Here, PET-OMat-S calculations in UPET locate the biaxial strain in the (0001) plane that gives Zn5CdS6 (P3m1) a density of 3.963 g/cm³ to within 0.008 g/cm³. Only the settings 0, +1, +2 and +3 % are available for this search.

A first run at +2 % returns 4.023 g/cm³. So far the result is too high, and stretching a crystal usually lowers its density. The next run therefore uses +3 % and yields 3.969 g/cm³. With this result inside the tolerance, the search concludes after two runs.